We want the biaxial strain in its plane at which C (single layer) has a mean nearest-neighbour distance of 1.439 Å, with a tolerance of 0.003 Å. Each run is a PBEsol calculation in VASP 6.6.1. The available settings are 0, +1.2, +2.4 and +4.8 %. Values between them cannot be run.

The first setting tried is +4.8 %, which gives 1.489 Å. At this point the result is too high. It is known that stretching a crystal usually moves its atoms apart. Applying this, the next setting is +1.2 %, and the run gives 1.438 Å. This is within the tolerance, so the search ends.